## Candidates for a target minimum direct gap among crystals that contain tantalum

This section searches 13 crystals that contain tantalum for one with a minimum direct gap of 2.1 eV to within 0.1 eV, calculating the minimum direct gap of each candidate in turn with optB88-vdW in VASP. The calculations used structures previously relaxed with PBEsol. Each candidate is listed with its mean atomic mass, which is already known.

```
candidate      structure  mean atomic mass (u)
TaNbP2O8              Pm                    39
K2TaNbO6              Pm                    45
TaNbO5              C2/m                    51
TaSbO5              I4mm                    55
TaNbBi2O8             Pm                    68
Li4TaNb2BiO12         R3                    40
TaCu3S4            P-43m                    62
TaCuS3              Pnma                    68
TaBiO4              Cmmm                    76
TaNbN2              Imm2                    75
Li2TaNbO6            R-3                    38
TaCu3S4            I-42m                    62
TaNbAs2O8             Pm                    46
```

In earlier results for crystals that contain tantalum, mean atomic mass and minimum direct gap mostly move in opposite directions, with a higher mean atomic mass corresponding to a smaller minimum direct gap. Candidates are chosen accordingly.

First, TaNbO5 is calculated, giving 1.9 eV.

Below target, so the next choice is TaNbAs2O8, with a lower mean atomic mass of 46 u. It yields 2.1 eV.

This is within the tolerance of the target, so this crystal is the one sought.